Which biaxial strain in the (0001) plane brings the density of Al2Ga3SbAs4 (R3m) to 4.79 g/cm³, give or take 0.01 g/cm³? The answer comes from PBEsol calculations in VASP 6.6.1. No values are stored for settings other than -1.6, -0.8, 0, +0.8 and +1.6 %.

A first calculation at 0 % yields 4.73 g/cm³. So far the result is too low, and stretching a crystal usually lowers its density. This points to -0.8 % as the next setting. It gives 4.79 g/cm³. This is within the tolerance, so the search ends here.